## Locating a crystal with a given minimum direct gap among crystals of two elements

Using r2SCAN in GPAW, we calculate the minimum direct gap of 12 crystals of two elements one at a time until one comes to 4.4 eV, within 0.2 eV. The mean atomic mass is already known for every candidate and is listed below.

| candidate | mean atomic mass (u) |
|---|---|
| PbF2 (Pnma) | 81.7 |
| AlN (zinc blende) | 20.5 |
| In2O3 (R-3c) | 55.5 |
| Sc2O3 (C2/m) | 27.6 |
| Na3P (Fm-3m) | 25.0 |
| HgP2 (P2_1/c) | 87.5 |
| Tl3Ru (P4_2/mnm) | 178.6 |
| WN2 (P6_3/mmc) | 70.6 |
| BeS (zinc blende) | 20.5 |
| SiO2 (P2_1) | 20.0 |
| SiC (P4_2/mnm) | 20.0 |
| RbO (P6_3/mmc) | 50.7 |

For crystals of two elements, previous results suggest that the minimum direct gap is mostly smaller where the mean atomic mass is higher. The choice is guided by this.

We start with In2O3, whose minimum direct gap comes out as 1.8 eV.

To bring the value up, we pick SiO2, whose mean atomic mass of 20.0 u is lower. This yields 6.4 eV.

A linear estimate based on the last two results suggests a mean atomic mass of about 35.4 u. We therefore calculate Sc2O3, whose mean atomic mass of 27.6 u is the nearest remaining, and find 4.5 eV.

So this crystal is the answer, matching 4.4 eV closely enough.